## Finding the share of Si replaced by Ge at which Si2N2O (Cmc2_1) reaches a chosen mean nearest-neighbour distance

The aim here is to find the share of Si replaced by Ge at which the mean nearest-neighbour distance of Si2N2O (Cmc2_1) reaches 1.6682 Å, within 0.0060 Å. This is done with calculations using MACE-MPA-0+D3(BJ) in MACE 0.3.16. No settings other than 0, 25, 50, 75 and 100 % can be used in the calculations.

At 50 %, the first calculation gives 1.7016 Å. Because the result is too high and the direction is not yet known, a second run is made at 25 %. This gives 1.6862 Å.

The direction was right, but the step was not large enough, so 0 % is tried next and gives 1.6719 Å. This is within the tolerance of the target, so the search ends here.